Among 13 crystals with the zinc-blende structure, one is sought whose band gap equals 0.34 eV to within 0.06 eV. Candidates are calculated one by one with RPBE in SIESTA 5.4.2.

Known values of mean atomic mass for the candidates are listed below.

```
candidate  mean atomic mass (u)
HgTe                     164.09
TiC                       29.94
TaGe                     126.79
GeSn                      95.67
AlP                       28.98
ZnSe                      72.18
HgSe                     139.78
PbSe                     143.09
ZrC                       51.62
HfC                       95.25
SnC                       65.36
NbN                       53.46
BAs                       42.87
```

The choice is guided by earlier results for crystals with the zinc-blende structure. In these, a higher mean atomic mass mostly accompanies a smaller band gap.

1. The first candidate is TaGe. Its band gap comes out as 0.00 eV.
2. This is too low, so a crystal with a lower mean atomic mass is next: GeSn, with 95.67 u. It gives 0.00 eV.
3. A value below the target calls for a lower mean atomic mass. The choice is ZnSe, whose mean atomic mass is 72.18 u, and its result is 1.38 eV.
4. By a linear estimate from the last two results, the target corresponds to a mean atomic mass near 89.88 u. HfC, with 95.25 u, is the closest remaining candidate and gives 0.35 eV.

This is the crystal sought. The search ends after four runs.